Which of 14 crystals of space group Fm-3m has a Debye temperature of 501.48 K, within 10.00 K? To find out, we calculate the Debye temperature with SevenNet-l3i5 in SevenNet, one candidate at a time. Earlier calculations already give the mean nearest-neighbour distance of each candidate, as listed in the following table.

| candidate | mean nearest-neighbour distance (Å) |
|---|---|
| BaLaRu2O6 | 2.1819 |
| Ba2TaAlO6 | 2.1719 |
| Ba2ZrPbO6 | 2.3012 |
| SrTa2PbO6 | 2.2100 |
| Ba2TiRuO6 | 2.1799 |
| Ba2ZrTiO6 | 2.2041 |
| Cs2WCl6 | 2.7008 |
| NbMo3 | 2.7786 |
| Ba2HfPbO6 | 2.2782 |
| K2NbBiO6 | 2.2062 |
| Ba2TiMnO6 | 2.1636 |
| Cr3Si | 2.4724 |
| SrHf2PbO6 | 2.2465 |
| LaAl2BiO6 | 2.0589 |

To choose among the candidates, we relied on a trend seen in earlier results for crystals of space group Fm-3m: a larger mean nearest-neighbour distance mostly goes with a lower Debye temperature.

The first candidate is Cs2WCl6, and its Debye temperature comes out as 99.05 K. We need to bring the value up, so the next crystal should have a smaller mean nearest-neighbour distance. We pick LaAl2BiO6 (2.0589 Å) and get 561.75 K. A straight line through the last two results puts the target at a mean nearest-neighbour distance of about 2.1425 Å. Of the candidates left, Ba2TiMnO6 comes nearest, with 2.1636 Å, and it gives 542.91 K. If the result changes linearly with the mean nearest-neighbour distance through the last two points, the target lies at about 2.3938 Å. We therefore take Cr3Si, whose mean nearest-neighbour distance of 2.4724 Å is the closest left, and get 430.01 K. The last two results define a straight line, which meets the target at a mean nearest-neighbour distance of about 2.2769 Å. Of the remaining candidates, Ba2HfPbO6 with 2.2782 Å is nearest to this, and it gives 399.01 K. The result for Ba2HfPbO6 does not fit the rule of thumb, since it lies further from the target than before. More than the mean nearest-neighbour distance must play a part, so we keep searching. Since we are below the target, we look for a smaller mean nearest-neighbour distance. For Ba2TaAlO6 it is 2.1719 Å, and the result is 491.74 K. This is the crystal we were looking for, so the search ends here after six runs.